Memo: strain along [001] under uniaxial stress needed to reach a target volume per atom for Si3Ge2 (Imm2)

Target: a volume per atom of 21.64 Å³ for Si3Ge2 (Imm2), within 0.01 Å³. The setting varied is strain along [001] under uniaxial stress, and the volume per atom is calculated with PET-OMat-S using UPET. Only the following settings can be checked: -0.5, 0, +0.5 and +1 %.

At 0 %, the starting point, the result is 21.62 Å³. So far the value is too low, and stretching a crystal usually gives it more volume. On that basis +0.5 % is next. Outcome: 21.67 Å³. For the neighbouring settings 0 % and +0.5 %, the results sit on either side of 21.64 Å³, but neither lies within tolerance. The search closes here without a match. Nearest is 0 % at 21.62 Å³, and linear interpolation suggests about +0.20 %.